# The bulk modulus of crystals of space group P4/mmm: looking for a match

Which of 10 crystals of space group P4/mmm has a bulk modulus of 200.77 GPa, within 6.00 GPa? We calculate the bulk modulus with PET-MAD-S 1.6 in UPET, one candidate at a time.

For each candidate, the volume per atom is already known from earlier calculations. The values are collected in the following table.

```
candidate  volume per atom (Å³)
Sc2GaN3                    10.8
YSc2N3                     12.5
VZn6Mo                     13.7
Ba2TiMoO6                  13.0
Na2BrF                     20.5
Ti3Al2W                    16.1
NaAgICl                    26.6
AlCdS2F                    16.2
Sr6GeSN2                   26.4
Y2Sc5InN8                  12.4
```

When choosing among crystals of space group P4/mmm, it helps that a larger volume per atom has mostly gone with a lower bulk modulus in earlier results for such crystals. We let this guide the search. We begin with Ba2TiMoO6, which gives 169.30 GPa. Too low. The next candidate should have a smaller volume per atom, so we pick Sc2GaN3, with 10.8 Å³, and get 204.12 GPa. So this crystal is the one we were searching for, and we can stop here.